**Adjusting the biaxial strain in the (001) plane to obtain a given density in TiMo3N4 (P2/m)**

To find the biaxial strain in the (001) plane for which the density of TiMo3N4 (P2/m) is 8.110 g/cm³ (within 0.010 g/cm³), I ran a series of r2SCAN calculations in VASP. Only -0.8, 0, +0.8 and +1.6 % can be used as settings.

I started at −0.8 %, which gives 8.310 g/cm³. The value so far is too high. Since stretching a crystal usually lowers its density, I moved to 0 %, which gave 8.207 g/cm³. Drawing a straight line through the two most recent results puts the target at roughly +0.75 %. The nearest setting I can use is +0.8 %. It gives 8.113 g/cm³. The value is within the tolerance, so the search was complete after three runs.